For MoC (WC type), the Fermi velocity should reach 5.907 ×10⁵ m/s, within 0.006 ×10⁵ m/s. The biaxial strain in the (0001) plane needed is found with mBEEF in VASP 6.6.1. Calculations are available only at -0.75, 0, +0.75 and +1.5 %.

The first result, at +0.75 %, is 5.870 ×10⁵ m/s. Too low, but a single run gives no direction. A second run at -0.75 % gives 5.909 ×10⁵ m/s. This is within the tolerance, so the search ends after two runs. Interpolation between the runs puts exactly 5.907 ×10⁵ m/s at about -0.673 %.